At which strain along [010] under uniaxial stress does the volume per atom of AlCuSb4Te8 (C2/m) come to 28.141 Å³, within 0.020 Å³? This is determined by calculations with LDA in SIESTA. The available settings are limited to -2, -1, 0, +1 and +2 %, and no runs are possible in between.

Starting at 0 %, the result is 27.961 Å³.

The result so far is too low, and stretching a crystal usually gives it more volume. On that basis the search continues with +1 %, which returns 28.046 Å³.

A straight line through the two latest points meets the target near +2.1 %, so +2 % is chosen. Result: 28.135 Å³.

That meets the target of 28.141 Å³ within the set tolerance, so no further runs are needed.